Adjusting biaxial strain in the (001) plane to reach a set density for MnFe6Co (P4/mmm)

At which biaxial strain in the (001) plane does the density of MnFe6Co (P4/mmm) reach 8.30 g/cm³, within 0.01 g/cm³? This is answered with PET-OMat-S calculations in UPET. Calculations can be carried out only at the following settings: -1.5, -1, -0.5 and 0 %.

Starting at 0 %, the result is 8.23 g/cm³. It is known that stretching a crystal usually lowers its density. With the current value too low, the search moves to -1 %, and the run returns 8.31 g/cm³. With 8.31 g/cm³, the run at -1 % meets the target. In total, two runs were made.